Search over share of Ag replaced by Pt for a target volume per atom in Ag2Au (C2/c)

We have been determining, by calculation with PBEsol in the unnamed code, which share of Ag replaced by Pt gives Ag2Au (C2/c) a volume per atom of 16.7 Å³ to within 0.1 Å³. The set of settings we were able to run comprises 0, 25, 50, 75 and 100 % and nothing else.

At 50 %, the first calculation returned 16.1 Å³. Since the value was below the target and one run alone gave no indication of direction, we tried 75 % next and obtained 15.9 Å³. The direction turned out to be wrong, so the following run went the other way, to 25 %, where we found 16.4 Å³. That step was in the right direction but fell short, and going on to 0 % gave 16.7 Å³. That is close enough to the target of 16.7 Å³, and no further runs were needed.